We sought the pressure at which the change in volume per atom of AlNi (CsCl type) reaches -3.080 % within 0.200 %, using MACE-MPA-0 calculations in MACE 0.3.16. Calculations are available only at the following settings: 3, 6, 9 and 12 GPa.

At 12 GPa, the calculation gives -5.847 %. The first run used the extreme setting and returned a value that was too low. This left settings on a single side of it, of which 6 GPa was tried next. The result was -3.180 %. This agrees with the target of -3.080 % within the tolerance, and the search ends after two runs.